I looked for the strain along [100] under uniaxial stress at which Li2Al2SiGe3O12 (P1) has a minimum direct gap of 3.82 eV, within 0.01 eV. The runs used PBE+D3(BJ) in Quantum ESPRESSO 7.5. The structures were relaxed first, with PBE. These calculations used them as they were. Keep in mind that the settings are limited to -1.6, -0.8, 0, +0.8 and +1.6 %.

At +1.6 %, the result was 3.69 eV. The first run used a setting at one end of the range, and its value was too low. So only settings on one side are left. Next I tried 0 %. It gives 3.77 eV.

A straight line through the two latest results hits the target near -1.00 %. The nearest setting is -0.8 %, and there the result was 3.80 eV. Drawing a straight line through the last two points gives about -1.33 %. The closest I could run was -1.6 %, which gave 3.82 eV. This lies within the tolerance of the target. The search took four runs.